Problem: find the pressure for which the width of the top valence band of Si (diamond) equals 3.99 eV within a tolerance of 0.02 eV. Calculations use PBEsol in the unnamed code. Consider only -2, -1, 0, 0.9, 2.1, 4.5, 9, 15 and 22.5 GPa, since runs at any other setting are not possible here.

We begin at 0 GPa and obtain 3.90 eV. The value is below the target, and a single point gives no direction. We therefore try 4.5 GPa, which gives 4.09 eV. The line through the two most recent results meets the target at roughly 2.13 GPa. Rounded to an available setting, this is 2.1 GPa, giving 3.99 eV. Since this agrees with the target 3.99 eV within the tolerance, the search stops here.